Which biaxial strain in the (0001) plane gives TiWSe2S2 (P-6m2) the in-plane stress we want?

At which biaxial strain in the (0001) plane does the in-plane stress of TiWSe2S2 (P-6m2) reach −4.492 GPa, to within 0.600 GPa? Calculations with rev-vdW-DF2 in VASP can answer that. Here the choice is restricted: a run can be set up at -2.4, -1.2, +1.2 and +2.4 %, but nowhere else.

The first run, at −1.2 %, gives −2.658 GPa.

The result so far is too high, and physics points the way: more stretching needs more tensile stress. Moving accordingly to −2.4 % gives −5.526 GPa. No available setting hits the target. Between the neighbouring settings −2.4 % and −1.2 %, the results bracket −4.492 GPa without either being close enough. Of the pair, −2.4 % comes nearest, at −5.526 GPa. Drawing a straight line between the two results suggests the target would be met at about −2.0 %.